## Adjusting pressure to reach a target effective electron mass for ZnCO3 (R-3c)

The aim is to find the pressure at which the effective electron mass of ZnCO3 (R-3c) reaches 0.70 mₑ, within 0.01 mₑ. This is determined with r2SCAN calculations in VASP. The crystal structures had been relaxed with PBEsol before these calculations. Runs are available at 0, 5, 10, 15 and 20 GPa and at no intermediate or further settings.

At 20 GPa, the first calculation gives 0.80 mₑ. With the first run at the edge of the range giving too high a value, the search could only move in one direction. 10 GPa was therefore used next and gave 0.75 mₑ. A linear estimate based on the last two runs gives 0.0 GPa. This is rounded to the nearest available setting, 0 GPa, which gives 0.70 mₑ. This meets the target within the tolerance. The search stops here, with three runs made in total.

The runs described above are listed in the following table in order of execution.

\begin{tabular}{lr}
\hline
pressure (GPa) & electron mass (mₑ) \\
\hline
20 & 0.80 \\
10 & 0.75 \\
0 & 0.70 \\
\hline
\end{tabular}